We wish to determine the strain along [001] under uniaxial stress that brings the volume per atom of SiGe3 (P-4m2) to 22.135 Å³, to within 0.020 Å³. The calculations are made in LAMMPS 22 Jul 2025 with Tersoff. Only the settings -1, 0, +1 and +2 % are available for the calculations.

Our starting point is 0 %, which gives 21.935 Å³.

Our result is too low, and we use what is known to decide the next step. As stretching a crystal usually gives it more volume, the appropriate setting is +2 %. With it we obtain 22.142 Å³.

This is within the tolerance of the target, so the search ends here after two runs.

If we interpolate between the results, we find that exactly 22.135 Å³ would be obtained at approximately +1.93 %.